Search over biaxial strain in the (10-10) plane for a prescribed maximum zone-centre phonon frequency without LO shift of KLaO2 (R-3m)

Objective: find the biaxial strain in the (10-10) plane at which the maximum zone-centre phonon frequency without LO shift of KLaO2 (R-3m) reaches 405.2 cm⁻¹ within 0.6 cm⁻¹. Each run is a PET-OMat-S+D3(BJ) calculation in UPET. Runs are available only at the following settings: 0, +1.2, +2.4 and +3.6 %.

At 0 %, the calculated value is 413.4 cm⁻¹. First run: boundary setting, value too high. Consequently only one direction is open. The next run, with +2.4 %, returns 405.2 cm⁻¹. This is within the tolerance, and the search ends.